This search varies the biaxial strain in the (100) plane for W2MoSi6 (C222) until its strain normal to the plane comes within 0.080 % of 0.607 %. Each run uses PET-MAD-S 1.6 in UPET. Runs are possible only at -1.6, -0.8, +0.8 and +1.6 %.

The first run, at −1.6 %, gives 0.865 %. The value so far is too high. Since a crystal that is stretched in a plane usually gets thinner across it, the next run uses −0.8 %. It gives 0.467 %. −1.6 % and −0.8 % sit next to each other in the list of settings. Their results enclose 0.607 %, but each misses it by more than the tolerance. The search stops here with −0.8 % as the closest, at 0.467 %. A straight line between the two points crosses the target near −1.08 %.